A crystal with a chosen band gap among crystals that contain tungsten

We search 13 crystals that contain tungsten for one with a band gap of 1.0 eV within 0.2 eV, calculating the band gap with HSE06 in VASP 6.6.1 for one candidate at a time.

Earlier calculations provide the formation energy for every candidate, as the following table shows.

| candidate | structure | formation energy (eV/atom) |
|---|---|---|
| PtW3 | Pm-3n | 0.067 |
| Ag4WMoO8 | F-43m | -1.242 |
| WO3 | P4/nmm | -2.121 |
| Al3W | I4/mmm | -0.108 |
| Sc3Al3WO12 | R3 | -3.108 |
| Sc3In3WO12 | R3 | -2.590 |
| Sc3Ga3WO12 | R3 | -2.670 |
| CdWS4 | I4_1/a | -0.413 |
| W3MoO12 | I4mm | -2.061 |
| SrW2O6 | C2/m | -2.394 |
| AlWO4 | C2/m | -2.544 |
| CaWS4 | I4_1/a | -0.913 |
| Ta3WC4 | Pm-3m | -0.457 |

Among crystals that contain tungsten, a higher formation energy mostly goes with a smaller band gap in earlier results. We use this trend to choose the next candidate.

1. We start with Ag4WMoO8, whose band gap comes out at 3.5 eV.
2. The value exceeds the target, and we choose PtW3, whose formation energy is higher at 0.067 eV/atom. It gives 0.0 eV.
3. A linear estimate from the last two points suggests a formation energy near -0.307 eV/atom. The closest remaining candidate is CdWS4, at -0.413 eV/atom, giving 1.1 eV.

This crystal is the one sought, and the search ends.